Our goal is a crystal with a lattice parameter a of 4.034 Å, allowing 0.010 Å either way. There are 11 crystals of space group Pmm2 that contain arsenic to choose from, and each calculation, done with PBE+D3 in CP2K, covers one of them. The candidates and their known mean atomic mass are as follows.

```
candidate,mean atomic mass (u)
AlInBiAs,106.43
AlGaIn2AsP3,61.77
Al3InSb2As2,73.64
LuGaAsP,87.65
AlGaIn2As4,78.25
GaIn5Bi5As,146.97
Al2In4Sb3As3,91.94
SrPbAsI,124.16
Al3BSb2As2,60.64
GaIn3As3P,83.74
Al2In4As3N3,65.00
```

To choose the next candidate, we use a trend from earlier results for crystals of space group Pmm2 that contain arsenic: where the mean atomic mass is higher, the lattice parameter a is mostly larger too.

Our first calculation is for AlGaIn2AsP3, and it gives a lattice parameter a of 4.073 Å.

Too high a result points to a lower mean atomic mass, and Al3BSb2As2, at 60.64 u, is calculated next, yielding 4.027 Å.

This crystal meets the target, and we have found it after two runs.